### Screening crystals that contain sulfur for a target mean nearest-neighbour distance

Which of 10 crystals that contain sulfur has a mean nearest-neighbour distance of 2.29 Å, within 0.01 Å? The mean nearest-neighbour distance is calculated for one candidate at a time with PET-MAD-S 1.6+D3(BJ) in UPET 0.3.1. For each candidate, the table gives the known mean atomic mass.

```json
[
  {"candidate": "Zn2Cd4TeS5 (C2)", "mean atomic mass (u)": 72.36},
  {"candidate": "GaInSeS (P3m1)", "mean atomic mass (u)": 73.89},
  {"candidate": "AlPS4 (P222)", "mean atomic mass (u)": 31.03},
  {"candidate": "Bi2Sb2Se3S3 (R3m)", "mean atomic mass (u)": 99.46},
  {"candidate": "Al8Te4Se3S (P3m1)", "mean atomic mass (u)": 62.20},
  {"candidate": "Mo4Se7S (Pm)", "mean atomic mass (u)": 80.72},
  {"candidate": "TiS3 (P2_1/m)", "mean atomic mass (u)": 36.01},
  {"candidate": "GeSnSe3S (Pm)", "mean atomic mass (u)": 76.72},
  {"candidate": "Cd4TeSeS2 (Pm)", "mean atomic mass (u)": 90.04},
  {"candidate": "ZnGa2S4 (I-4)", "mean atomic mass (u)": 47.58}
]
```

Among crystals that contain sulfur, a higher mean atomic mass has mostly gone with a larger mean nearest-neighbour distance in earlier results, and the search uses this as a guide.

Starting with Bi2Sb2Se3S3, the calculation gives 2.78 Å. Too high. Moving to a lower mean atomic mass, the next choice is ZnGa2S4 (47.58 u), which yields 2.29 Å. The target of 2.29 Å is met within the tolerance by this crystal, and no further candidates are needed.